**Sn (P6_3/mmc): finding the thickness of a hydrogen-capped film with (0001) faces that gives a chosen electron affinity**

For Sn (P6_3/mmc), the aim is an electron affinity of 4.46 eV within 0.01 eV. The thickness of a hydrogen-capped film with (0001) faces is varied, and each setting is calculated with r2SCAN in VASP. Only the settings 3.8, 7.6, 11.4 and 15.1 Å were available for the runs.

We begin at 7.6 Å, which yields 4.35 eV.

The first value is too low. A run at 11.4 Å is needed to establish the direction, and it gives 4.46 eV.

The result is close enough to the target of 4.46 eV, and the search stops after two runs.